Which of 9 crystals that contain molybdenum has a mean nearest-neighbour distance of 2.193 Å, within 0.020 Å? To answer this, the mean nearest-neighbour distance is calculated candidate by candidate at the TM level using VASP.

The table below lists the previously known mean atomic mass of each candidate.

| candidate | mean atomic mass (u) |
|---|---|
| AlMo3 (Pm-3n) | 79 |
| MoB3 (R-3m) | 32 |
| W2Mo3N5 (P-6m2) | 73 |
| RhIrWMo (Pmmm) | 144 |
| VMoN2 (P-6m2) | 44 |
| AlMo3 (Fm-3m) | 79 |
| Ta3MoC4 (Pm-3m) | 86 |
| PtIrWMo (Pmmm) | 167 |
| MoSiGe (F222) | 66 |

The choice of candidates is guided by the observation, from earlier results for crystals that contain molybdenum, that a higher mean atomic mass tends to coincide with a larger mean nearest-neighbour distance. The first candidate, AlMo3 (Fm-3m), gives a mean nearest-neighbour distance of 2.705 Å. Since the result lies above the target, the next candidate should have a lower mean atomic mass. The choice is MoB3 (32 u), giving 1.864 Å. A straight line through the last two results places the target at a mean atomic mass of about 50 u. Of the remaining candidates, VMoN2 (44 u) comes closest and gives 2.106 Å. With the value too low, a higher mean atomic mass is sought, and MoSiGe (66 u) is selected. It returns 2.586 Å. On the basis of the results obtained and the rule guiding the search, the sought crystal is expected to have a mean atomic mass between 44 u and 66 u. None of the remaining untested candidates falls within this interval, and the search therefore ends without a match after four runs. The closest result was obtained for VMoN2, at 2.106 Å.